Using GFN1-xTB in tblite, the longitudinal speed of sound is calculated for one candidate after another, in order to find which of 12 crystals that contain aluminium reaches 5.3 km/s within 0.1 km/s. The table below lists the volume per atom of each candidate, as obtained in earlier calculations.

| candidate | volume per atom (Å³) |
|---|---|
| AlGa5As6 (P3m1) | 23.675 |
| Al5As2P3 (Imm2) | 21.469 |
| Al2GaAs3 (I-4m2) | 22.437 |
| AlGaIn2P4 (P3m1) | 24.009 |
| AlGa3In2P6 (P3m1) | 23.243 |
| AlGa2As3 (Cc) | 23.187 |
| Al4Ga2As5P (P3m1) | 22.276 |
| Al3As2P (Cm) | 21.488 |
| Al3AsP2 (P-3m1) | 16.990 |
| Al5GaAsP5 (Pmm2) | 21.566 |
| Al4GaInB2P8 (Pm) | 19.577 |
| Al3AsP2 (Cc) | 21.422 |

The choice is guided by earlier results for crystals that contain aluminium: where the volume per atom is larger, the longitudinal speed of sound mostly takes a smaller value.

The first crystal calculated is Al3AsP2 (Cc), with a result of 6.4 km/s.

To lower the result, the search moves to a larger volume per atom: AlGaIn2P4, with 24.009 Å³, gives 5.3 km/s.

The target is reached with AlGaIn2P4, whose result is 5.3 km/s. This required two runs.